# Finding the pressure that gives NiPdSiGe (Pm) a chosen lattice parameter b

Task: find the pressure at which NiPdSiGe (Pm) has a lattice parameter b of 3.405 Å, give or take 0.002 Å. Each run uses WC in SIESTA 5.4.2. Only a fixed set of settings is allowed: 0, 3, 6 and 9 GPa.

A first calculation at 0 GPa gives 3.410 Å. The current value is too high. It is known that pressure usually shortens the lattice parameters. This points towards 3 GPa, which gives 3.398 Å. We stop here with no setting found. Between the neighbours 0 GPa and 3 GPa, the results straddle 3.405 Å. Neither is within the tolerance. 0 GPa is nearest, giving 3.410 Å. A straight line through both results hits the target at around 1.3 GPa.